Among 14 crystals of two elements, we look for one with a density of 3.8 g/cm³, within 0.5 g/cm³. We calculate candidates one by one with r2SCAN in VASP. The table lists the mean atomic mass of each candidate, which we already know.

| candidate | mean atomic mass (u) |
|---|---|
| IrMo (P-3m1) | 144.09 |
| TiCo2 (cubic Laves) | 55.24 |
| PtMo (P-3m1) | 145.52 |
| Al2In (CdI2 type) | 56.26 |
| Rb2S (antifluorite) | 67.67 |
| Si3As4 (P6_3/m) | 54.85 |
| Nb3Ag4 (I4/mmm) | 101.46 |
| WAs2 (P6_222) | 111.23 |
| TlBi (CsCl type) | 206.68 |
| HfNi2 (cubic Laves) | 98.63 |
| Cu3Sn (Pmmn) | 77.34 |
| TiP (rock salt) | 39.42 |
| Cu2Se (antifluorite) | 68.69 |
| Ge5Sn (I-4m2) | 80.31 |

Earlier results for crystals of two elements show that those with a higher mean atomic mass mostly have a higher density. We use this to guide the choice.

For IrMo, our first candidate, the density is 15.8 g/cm³. Too high. A lower mean atomic mass should help, so we try Si3As4 (54.85 u) and get 3.7 g/cm³. With this crystal the search is complete after two runs, since it is the one we are looking for.